We determine the pressure at which ZrO2 (P4_2/nmc) has a maximum zone-centre phonon frequency without LO shift of 646 cm⁻¹. The tolerance is 1 cm⁻¹. Calculations use PBE as implemented in VASP. Calculations are available only at 0, 2, 4 and 6 GPa.

Our first run uses 0 GPa and returns 621 cm⁻¹. At the edge of the available range, the first setting gives a value below the target. The search is thus restricted to one side. Setting 2 GPa is tried next and yields 629 cm⁻¹. A straight line through the last two runs reaches the target near 6.2 GPa. The nearest available setting is 6 GPa. It gives 646 cm⁻¹. This agrees with the target within the tolerance, and the search ends.